## Screening films that contain aluminium by electron affinity

The task is to find, among 11 films that contain aluminium, one with an electron affinity of 4.15 eV within 0.05 eV. Candidates are calculated one after another using HSE06 in VASP. The crystal structures had been relaxed with PBEsol before these calculations were carried out. Earlier calculations have already provided the band gap for all the candidates, which are listed here.

| candidate | crystal structure | film | band gap (eV) |
|---|---|---|---|
| AlGa4As4P(100) | I-4m2 | 8.0 Å | 1.724 |
| GaAlAs2(11-20) | P3m1 | 6.0 Å | 1.479 |
| AlP(11-20) | wurtzite | 9.7 Å | 2.607 |
| Al6Sb3As2P(010) | Cm | 18.7 Å | 1.056 |
| Al4As3N(10-10) | – | 14 Å, N at the surface | 1.646 |
| YAlN2(11-20) | R-3m | 6.4 Å | 2.279 |
| AlIn2SbAs2(010) | Imm2 | 8.6 Å | 1.324 |
| Al3GaSb4(11-20) | R3m | 8.7 Å | 1.254 |
| Al3InBi3As(010) | Cm | 4.4 Å | 1.799 |
| Al3AsP2(11-20) | P3m1 | 7.8 Å | 1.954 |
| AlBN2(010) | Pmc2_1 | 10.0 Å | 3.127 |

In earlier results for films that contain aluminium, crystals with a larger band gap have usually had a smaller electron affinity. The search makes use of this trend.

Our first candidate, AlIn2SbAs2(010), gives 3.74 eV.

Since the value is too low, we try Al6Sb3As2P(010), whose band gap is smaller at 1.056 eV. The result is 4.17 eV.

That matches the target of 4.15 eV within the tolerance, and the search is complete after two runs.